Search over shear strain between [010] and [100] for CsRbPdIBr5 (Imm2). Goal: minimum direct gap 0.447 eV ± 0.005 eV. Each run uses r2SCAN in GPAW. The available settings are limited to 0, +1.5, +3 and +4.5 %.

The search begins at 0 %, with a result of 0.550 eV.

Run one sat at the edge of the available settings and came out too high. With one side left to search, +3 % is next. Result: 0.481 eV.

From a straight line through the two latest results, the target is expected near +4.5 %. At +4.5 %, the nearest setting available, the result is 0.445 eV.

This meets the target of 0.447 eV within tolerance, so no further runs are needed.